### Searching point defects in crystals that contain oxygen for a crystal with a wanted defect formation energy

Among 8 point defects in crystals that contain oxygen, we look for a defect formation energy of 2.5 eV, allowing 0.1 eV. Candidates are calculated one after another with r2SCAN+D3(BJ) in VASP. Earlier calculations provide the following maximum shifts of a host atom for the candidates.

```
candidate	crystal structure	defect	max. shift of a host atom (Å)
MgSnO2	Pm	Mg-on-Sn antisite (site 1 of 3), cell of 24 atoms	0.34
AgNO2	Imm2	O vacancy, cell of 31 atoms	0.63
CdSn5O6	Pmm2	Sn vacancy (site 3 of 3), cell of 23 atoms	0.26
HgO	P3_121	Hg vacancy, cell of 23 atoms	0.80
ZrO2	CdI2 type	O vacancy, cell of 26 atoms	0.07
BiClO	P4/nmm	O vacancy, cell of 23 atoms	0.29
BaP2H4O4	Ccce	O vacancy, cell of 43 atoms	0.23
Mg2H2O3	P-3m1	O interstitial, cell of 29 atoms	0.90
```

For point defects in crystals that contain oxygen, earlier results suggest that the defect formation energy is mostly lower where the maximum shift of a host atom is larger, and the search follows this trend.

Starting with the O vacancy in BaP2H4O4, we obtain a defect formation energy of 4.6 eV.

The value is above the target. The next candidate should have a larger maximum shift of a host atom. The Mg-on-Sn antisite in MgSnO2 has 0.34 Å, and it gives -2.2 eV.

By a linear estimate the target lies at a maximum shift of a host atom of about 0.26 Å. The Sn vacancy in CdSn5O6 (0.26 Å) is the nearest candidate left and gives 2.6 eV.

This is the crystal we were after, which completes the search.